The question is which of 9 crystals that contain cobalt has a maximum zone-centre phonon frequency without LO shift of 264 cm⁻¹ within 4 cm⁻¹. To answer it, we calculate the maximum zone-centre phonon frequency without LO shift with PET-OMat-S in UPET, taking the candidates one by one. To steer the search we use the mean atomic mass, which is already known for every candidate, as shown in the table below.

```
candidate  structure  mean atomic mass (u)
In2CoAu         Cmmm                 121.4
NbCo6Mo       P4/mmm                  67.8
MnCo2         I4/mcm                  57.6
TaCo2Rh       P4/mmm                 100.4
Fe3Co2Pd        Cmmm                  65.3
CoRh            P2/m                  80.9
CoHS2           Cmcm                  31.0
Fe5Co2Ni3       P2/m                  57.3
TiAlCoMo       F-43m                  57.4
```

Among crystals that contain cobalt, a higher mean atomic mass has mostly gone together with a lower maximum zone-centre phonon frequency without LO shift in earlier results. We use this trend to decide which candidate to try next.

Beginning with TaCo2Rh, we find a maximum zone-centre phonon frequency without LO shift of 246 cm⁻¹.

Since the value is too low, the search turns to a lower mean atomic mass, choosing CoRh (80.9 u). It gives 232 cm⁻¹.

Against the rule of thumb, the result for CoRh moved away from the target, so the mean atomic mass alone does not settle the matter. We proceed with the next step. To raise the result, a candidate with a lower mean atomic mass is selected: Fe3Co2Pd (65.3 u), giving 266 cm⁻¹.

That falls within the tolerance, so the search ends here with this crystal after three runs.